Calculations with r2SCAN in VASP 6.6.1 are used to find the biaxial strain in the (0001) plane that brings the volume per atom of TaN (WC type) to 10.565 Å³, within 0.040 Å³. Calculations are available only at the following settings: -1.5, 0, +1.5 and +3 %.

Starting at 0 %, the value comes out as 10.817 Å³.

Because stretching a crystal usually gives it more volume and the value so far is too high, −1.5 % is the setting to try next. It gives 10.553 Å³.

With this value inside the tolerance, the search is complete after two runs.

Interpolation between the runs places exactly 10.565 Å³ at about −1.43 %.